## A crystal with a chosen maximum gap near the Fermi level among point defects in crystals that contain germanium

This entry searches 12 point defects in crystals that contain germanium for a maximum gap near the Fermi level of 1.9 eV within 0.2 eV, calculating one candidate at a time by r2SCAN in VASP. The distance to the site's neighbours of each candidate is known from earlier calculations and is listed below.

```
candidate  crystal structure                      defect  mean distance to neighbours (Å)
SiGeSn2O8               Cmmm  Al-doped, cell of 24 atoms                            1.926
SiGe              I2_12_12_1  Bi-doped, cell of 32 atoms                            2.667
Si3Ge4Sn                  Cm  Bi-doped, cell of 32 atoms                            2.713
SiGeO4                    Cm                     16.7% B                            1.462
SiGe7                    R3m  Al-doped, cell of 32 atoms                            2.444
PbGeO3      cubic perovskite                      25% Ga                            2.645
ZrGeO4                I4_1/a  Si-doped, cell of 24 atoms                            1.665
Si4Ge3Sn                  Cm  Ga-doped, cell of 32 atoms                            2.422
GeN2                    Pa-3   C-doped, cell of 24 atoms                            1.423
Si2Ge                   C2/m  Bi-doped, cell of 24 atoms                            2.643
Hf2GeSnO8               Immm  Sc-doped, cell of 36 atoms                            2.098
Si7Ge6C                   R3   B-doped, cell of 28 atoms                            2.105
```

For point defects in crystals that contain germanium, earlier results show that a smaller maximum gap near the Fermi level mostly comes with a larger distance to the site's neighbours. This guides my choice among the candidates. Ga-doped Si4Ge3Sn comes first and gives 0.3 eV. Since the result lies below the target, I choose a candidate with a smaller distance to the site's neighbours. It is Sc-doped Hf2GeSnO8 (2.098 Å), and the result is 2.8 eV. On a straight line through the last two results the target lies at a distance to the site's neighbours of about 2.215 Å, so I go to B-doped Si7Ge6C, which comes nearest among the rest at 2.105 Å. It yields 0.7 eV. After three runs, I have not found a suitable crystal. The results and the search rule place the distance to the site's neighbours of the wanted crystal between 2.098 Å and 2.105 Å, and no candidate left untried lies in that interval. The nearest value I obtained was 2.8 eV, for Sc-doped Hf2GeSnO8.